### Transverse strain of K2MgHfO4 (C2/m) as a function of strain along [001] under uniaxial stress

The question is which strain along [001] under uniaxial stress brings the transverse strain of K2MgHfO4 (C2/m) to -0.370 %, with a tolerance of 0.040 %. It is answered with PBE calculations in SIESTA 5.4.2. The available settings are limited to -2, -1, +1 and +2 %.

The search begins at -2 %, which gives 0.409 %. So far the result is too high. It is known that a crystal that is stretched in one direction usually shrinks across it. This points to +1 % as the next setting, and it gives -0.196 %. The last two runs define a straight line that meets the target at about +1.9 %. Running at the nearest available setting, +2 %, gives -0.389 %. The value falls inside the tolerance, which ends the search.